The share of N replaced by P at which the lattice parameter a of BC2N (Pmm2) reaches 2.8327 Å, within 0.0200 Å, was sought by calculations at the PET-OMAD-S level with UPET. Calculations can be performed only at the following settings: 0, 33.3, 66.7 and 100 %.

A first calculation was made at 0 %, yielding 2.5251 Å. A value below the target was obtained in the first run, which used a setting at one end of the range. The search is therefore continued on the one remaining side, with 33.3 %. The result is 2.6322 Å.

A straight line through the last two runs reaches the target at about 96 %. The nearest available setting, 100 %, was used next and gave 2.8260 Å. This lies within the tolerance, and the search is ended.